A target lattice thermal conductivity at 300 K among crystals of space group I-4m2

Calculations with PET-OMat-S, run in UPET 0.3.1, are used here to find which of 14 crystals of space group I-4m2 has a lattice thermal conductivity at 300 K of 39.9 W/(m K), within a tolerance of 3.0 W/(m K), testing one candidate at a time. The mean atomic mass of every candidate is already known and is listed in the table below.

```
candidate   mean atomic mass (u)
AlGa2In2N5                 46.61
GaIn2N3                    56.90
MgCd2Se3                   81.01
AlIn2P3                    58.26
Al2GaP3                    36.10
AlGa2SbP2                  58.36
GaIn2Sb3                  110.77
GaIn2As3                   87.35
GaIn2P3                    65.38
GaIn2Bi3                  154.38
B3SbP2                     36.02
AlGa2As3                   65.20
In2BP3                     55.56
AlGa2As2P                  57.87
```

Among crystals of space group I-4m2, a higher mean atomic mass has mostly gone together with a lower lattice thermal conductivity at 300 K in earlier results, and the search makes use of this.

The first candidate is MgCd2Se3, whose lattice thermal conductivity at 300 K comes out at 6.2 W/(m K). Too low, so we move to a lower mean atomic mass. The choice is In2BP3, whose mean atomic mass is 55.56 u, and its result is 9.9 W/(m K). To bring the value up toward the target, we take Al2GaP3, with a lower mean atomic mass of 36.10 u. Its result is 40.7 W/(m K). The search stops at Al2GaP3, whose result of 40.7 W/(m K) meets the target, after three runs.